### A crystal with the target effective hole mass among crystals of three elements

The aim of this search is an effective hole mass of 0.301 mₑ within 0.020 mₑ among 11 crystals of three elements. The effective hole mass of each candidate was calculated individually with LDA in ABINIT 10.8.3. The table below gives the minimum direct gap of every candidate, taken from earlier calculations.

```
candidate                  minimum direct gap (eV)
ScAlN2 (P-4m2)                                 2.8
Be2HgS3 (P3m1)                                 1.1
Al2SbAs (P-4m2)                                0.6
HfPbO3 (cubic perovskite)                      2.4
GaIn2P3 (Cm)                                   0.7
TaRuP (half-Heusler)                           1.7
LiBeSb (P4/nmm)                                0.9
SrCaO2 (R-3m)                                  3.4
SrCaS2 (R-3m)                                  2.7
CsLiO (P6_3/mmc)                               1.9
PbTiO3 (cubic perovskite)                      1.5
```

I picked the next candidate using a trend seen in earlier results for crystals of three elements, where those with a larger minimum direct gap mostly also have a larger effective hole mass.

1. The effective hole mass of ScAlN2, the first candidate, is 1.770 mₑ.
2. Since the result exceeds the target, the next candidate has a smaller minimum direct gap. I took GaIn2P3 (0.7 eV) and obtained 0.146 mₑ.
3. From a linear estimate based on the last two results, the target corresponds to a minimum direct gap near 0.9 eV. The closest remaining candidate is LiBeSb, with 0.9 eV. Its result is 0.223 mₑ.
4. A linear estimate from the last two points gives a minimum direct gap of about 1.1 eV, so I chose Be2HgS3, whose minimum direct gap of 1.1 eV is the nearest among the remaining candidates. This gives 0.517 mₑ.

I stopped the search at this point. The results and the search rule put the wanted minimum direct gap between 0.9 eV and 1.1 eV, but no untried candidate lies in this interval. Of the crystals I computed, LiBeSb came closest, at 0.223 mₑ.